We want the density of ZrHf4Ta5Si6 (P3) to come to 10.896 g/cm³, within 0.030 g/cm³, and ask which biaxial strain in the (0001) plane achieves this. The answer comes from PBEsol calculations in VASP. The choice is restricted to 0, +1.2, +2.4 and +3.6 %, since these are the only settings at which a run can be made.

The search opens with a run at 0 %, which gives 11.534 g/cm³. So far the value is too high. Physics gives a clear hint here: stretching a crystal usually lowers its density. Following that hint, we move to +2.4 % and obtain 11.110 g/cm³. A linear estimate from the last two runs puts the target near +3.6 %. The nearest setting we can use is +3.6 %, and it gives 10.902 g/cm³. This is within the tolerance, and the search ends here after three runs.

All of these runs are gathered in the table that follows, listed in the order in which they were done.

| strain (%) | density (g/cm³) |
|---|---|
| 0 | 11.534 |
| 2.4 | 11.110 |
| 3.6 | 10.902 |